This search goes through 11 crystals of space group P4/mmm that contain germanium, calculating one maximum zone-centre phonon frequency without LO shift at a time with MACE-MPA-0 in MACE, until one comes within 20 cm⁻¹ of 321 cm⁻¹.

For each candidate we already have the mean nearest-neighbour distance from previous calculations:

| candidate | mean nearest-neighbour distance (Å) |
|---|---|
| TiGe2SnO6 | 2.1064 |
| NbWGe4 | 2.7405 |
| TiVGe2 | 2.5267 |
| TaWGe4 | 2.7414 |
| VWGe4 | 2.6756 |
| Al2Pd9Ge | 2.7647 |
| La2CdGeO6 | 2.1175 |
| Ba2GeSnO6 | 2.1592 |
| NiRu2Si2Ge | 2.5064 |
| CoWSi2Ge2 | 2.5204 |
| TaInGe2O6 | 2.1379 |

For crystals of space group P4/mmm that contain germanium, a larger mean nearest-neighbour distance has mostly gone together with a lower maximum zone-centre phonon frequency without LO shift in earlier results, and this helps us decide which candidate to try.

First, we calculate TaInGe2O6. The result is 773 cm⁻¹. Too high. The next choice is VWGe4, with a larger mean nearest-neighbour distance of 2.6756 Å, and it yields 228 cm⁻¹. The linear estimate from the last two results is a mean nearest-neighbour distance of about 2.5838 Å. The closest remaining candidate is TiVGe2, with 2.5267 Å, and it yields 266 cm⁻¹. Since the result is below the target, we look for a smaller mean nearest-neighbour distance. NiRu2Si2Ge, at 2.5064 Å, gives 319 cm⁻¹. With a result this close to 321 cm⁻¹, this crystal is the answer, found after four runs.